AlGa4Sb5 (R3m): reaching a target volume per atom by varying the strain along [0001] under uniaxial stress

At which strain along [0001] under uniaxial stress does the volume per atom of AlGa4Sb5 (R3m) reach 29.15 Å³, within 0.02 Å³? We answer this with calculations using r2SCAN in VASP. Settings in between cannot be run. The allowed settings are -0.75, 0, +0.75 and +1.5 %.

At 0 %, the first run gives 29.00 Å³. Our value is too low. It is known that stretching a crystal usually gives it more volume. This points to +1.5 % as the next setting. With +1.5 %, the value is 29.28 Å³.

A straight line through the last two runs reaches the target at about +0.80 %. The nearest available setting is +0.75 %. It gives 29.14 Å³. This result matches 29.15 Å³ within the tolerance. So the search is complete.